Which biaxial strain in the (001) plane gives GaNi2As (Pmc2_1) an in-plane stress of 2.5 GPa? The tolerance is 0.3 GPa. Runs with PBEsol in VASP settle this. Each run must use one of the settings -2, -1, +1 and +2 %.

The search starts at +1 %. The value there is 1.4 GPa. It is known that more stretching needs more tensile stress. The value reached so far is too low. The next run therefore uses +2 %. Its result is 2.6 GPa. This lies within the tolerance, and the search ends. Interpolation between the runs puts exactly 2.5 GPa at about +1.92 %.